The target is an in-plane stress of 3.82 GPa for GaAs (wurtzite), with a tolerance of 0.40 GPa. We vary the biaxial strain in the (0001) plane and calculate each setting with PBE in VASP. For this question the available settings are -3, -1.5, +1.5 and +3 %. Intermediate values cannot be run.

The first run, at -3 %, gives -5.10 GPa. The result so far is too low, and more stretching needs more tensile stress. On that basis the search continues with +1.5 %, which returns 2.09 GPa. A linear estimate from the last two runs puts the target near +2.6 %. We run at +3 %, the closest setting available, and get 3.84 GPa. The result lies within the tolerance, which completes the search after three runs.